**Looking for a target substitution energy among point defects in crystals that contain nitrogen**

The question here is which of 14 point defects in crystals that contain nitrogen has a substitution energy of 1.9 eV, within 0.3 eV. We calculate the substitution energy for one candidate at a time with PBE in VASP. The table below lists the change in volume per atom for each candidate, as found in earlier calculations.

| candidate | crystal structure | defect | change in volume (%) |
|---|---|---|---|
| Zr4HfN5 | I4/m | C-doped, cell of 40 atoms | 0.407 |
| TiHgN2 | P3m1 | O-doped, cell of 36 atoms | 0.790 |
| AlGaPN | R3m | Si-doped, cell of 28 atoms | 0.098 |
| In2PN | P3m1 | Zn-doped, cell of 36 atoms | −1.558 |
| Al2GaN3 | Cmc2_1 | Hg-doped, cell of 24 atoms | 3.612 |
| Hf2TaNbN4 | P3m1 | Sb-doped, cell of 32 atoms | 2.299 |
| Zr2AlN | P6_3/mmc | B-doped, cell of 32 atoms | 1.411 |
| AlN | wurtzite | C-doped, cell of 36 atoms | 0.989 |
| TaNO | P2_1/c | P-doped, cell of 24 atoms | 2.842 |
| GaN | zinc blende | Hg-doped, cell of 32 atoms | 2.623 |
| Hf3TaC2N2 | R-3m | Zr-doped, cell of 32 atoms | 0.230 |
| Ge2SiN4 | I-42d | S-doped, cell of 28 atoms | 5.264 |
| AlBN2 | P3m1 | Pb-doped, cell of 36 atoms | 4.530 |
| ZrHfTi2N4 | Cmmm | W-doped, cell of 32 atoms | −1.085 |

Among point defects in crystals that contain nitrogen, a larger change in volume per atom has mostly gone together with a higher substitution energy in earlier results, which helps guide the choice here. We start with S-doped Ge2SiN4, which gives 3.1 eV. The result is above the target, so we move to a smaller change in volume per atom and try Pb-doped AlBN2, at 4.530 %. It gives 8.8 eV. The result for Pb-doped AlBN2 went the wrong way, so the change in volume per atom alone does not decide it. We continue with the search. To bring the value down, we choose a crystal with a smaller change in volume per atom, namely Si-doped AlGaPN (0.098 %). The result is 2.1 eV. This crystal meets the target of 1.9 eV within the tolerance, and the search ends.